Which of 13 crystals of four elements has a band gap of 2.42 eV, within 0.10 eV? We calculate the band gap one candidate at a time with r2SCAN in the unnamed code. Below, each candidate is listed with its formation energy from earlier calculations.

```
candidate    structure  formation energy (eV/atom)
Li2Ga2Se3S          C2                       −1.09
AlGaInAs3       C222_1                       −0.48
YNbBe2Si2        P-3m1                       −0.59
AlInCu2O4         C2/m                       −1.75
ZrTa2CrW2         C2/m                        0.21
La2HS2F          P-6m2                       −2.65
SrReTeO6          P312                       −1.82
GdY3Ga4O12          Pm                       −2.99
Ti2VMoN2          Imm2                       −1.04
Zr2HfSiO8           Pm                       −3.38
TiSi2SnO8         Cmmm                       −2.62
Al3B3AsN5         Amm2                       −0.40
HgSn2Pb3Te6       C2/m                       −0.33
```

Guiding the search is a trend seen earlier in crystals of four elements, whose members with a higher formation energy mostly show a smaller band gap. The first candidate is AlInCu2O4, with a band gap of 1.28 eV. Since the result falls short, the next pick has a lower formation energy: TiSi2SnO8 at −2.62 eV/atom, yielding 2.31 eV. A linear estimate based on the last two results gives a formation energy of about −2.71 eV/atom. Of the remaining crystals, La2HS2F is closest at −2.65 eV/atom, and its result is 2.40 eV. La2HS2F meets the target with 2.40 eV, after three runs.